At which biaxial strain in the (0001) plane does Y2ScInN4 (R3m) have a band gap of 0.32 eV, within 0.02 eV? The calculations below, done with PBEsol in VASP, answer this. We can only run the calculations at -4.5, -3, -1.5 and 0 %.

Starting at -3 % gives 0.48 eV. Since the result is too high and a single run shows no direction, I ran 0 % next. It gives 0.77 eV. A straight line through the last two runs reaches the target at about -4.7 %. The nearest available setting is -4.5 %, which gives 0.31 eV. That is close enough to 0.32 eV, so no further runs are needed.

The runs above, in the order they were done:

| strain (%) | band gap (eV) |
|---|---|
| -3 | 0.48 |
| 0 | 0.77 |
| -4.5 | 0.31 |